Calculations with PBE+D3(BJ) in the unnamed plane-wave code are used to find the biaxial strain in the plane normal to [001] at which the volume per atom of PtSe2 (CdI2 type) matches 19.66 Å³, with a tolerance of 0.01 Å³. Runs were possible at -3, -1.5, -1, 0, +1 and +1.5 % only, and the discussion below is confined to these settings.

A first run is made at +1.5 %, yielding 20.00 Å³. At 0 %, the calculation gives 19.80 Å³. This setting was selected because the preceding value was too high and because stretching a crystal usually gives it more volume. The straight line defined by the last two results crosses the target at roughly -1.05 %. The run at -1 %, the nearest setting, gives 19.68 Å³. Proceeding in the same direction, as the last step was insufficient, the next run at -1.5 % yields 19.63 Å³. No available setting reproduces the target of 19.66 Å³ within the tolerance. The target lies between the results for the neighbouring settings -1.5 % and -1 %, yet neither is sufficiently close. The nearer of the two is -1 %, with 19.68 Å³, and a linear interpolation between the two results reaches the target at approximately -1.20 %.